The task is to find the biaxial strain in the (001) plane giving CsKH2F4 (I422) a density of 3.186 g/cm³, to within 0.006 g/cm³. Runs are done with r2SCAN+D4 in VASP 6.6.1. The available settings are limited to -1.5, -0.75, 0, +0.75 and +1.5 %.

Run 1 at 0 % gives 3.239 g/cm³. So far the result is too high, and stretching a crystal usually lowers its density. The search therefore moves to +1.5 %, giving 3.183 g/cm³. That lies within tolerance of the target of 3.186 g/cm³. The search ends after two runs.